## Searching crystals that contain gallium for a target maximum zone-centre phonon frequency without LO shift

We want to find, among 15 crystals that contain gallium, one with a maximum zone-centre phonon frequency without LO shift of 233.9 cm⁻¹, give or take 20.0 cm⁻¹. Candidates are calculated one after another with MACE-MPA-0 in MACE.

Earlier calculations give the following bulk moduli for the candidates.

| candidate | structure | bulk modulus (GPa) |
|---|---|---|
| GaInCu2O4 | C2/m | 126.07 |
| Zn4AlGaO7 | P6_3/mmc | 153.59 |
| AlGaBP3 | P3m1 | 91.54 |
| Cr6AlGa | Pm-3 | 181.85 |
| Ga5SbP4 | Imm2 | 72.38 |
| GaAuSe2 | P3m1 | 45.98 |
| GaNi2As | Pmc2_1 | 109.12 |
| AlGaSbP | Pm | 65.82 |
| Ga2In3Sb5 | R3m | 43.88 |
| Al2Ga3InP6 | P3m1 | 81.77 |
| Sc5Ga2N7 | C2/m | 197.10 |
| Sr3Ga2O6 | I4/mmm | 110.86 |
| GaInAsN | R3m | 73.18 |
| Ba4TaGaO8 | C2/m | 96.95 |
| GaAlAs2 | R3m | 74.50 |

Earlier results for crystals that contain gallium show that those with a higher bulk modulus mostly have a higher maximum zone-centre phonon frequency without LO shift, which guides the choice.

We start with Sr3Ga2O6, which gives 606.8 cm⁻¹. Too high, then, so we look for a lower bulk modulus and pick Ga2In3Sb5 (43.88 GPa). The result is 193.6 cm⁻¹. From a straight line through the last two results, the bulk modulus we want is about 50.41 GPa. The nearest remaining candidate is GaAuSe2 (45.98 GPa), giving 229.1 cm⁻¹. The result meets the target of 233.9 cm⁻¹, so this is the crystal we wanted.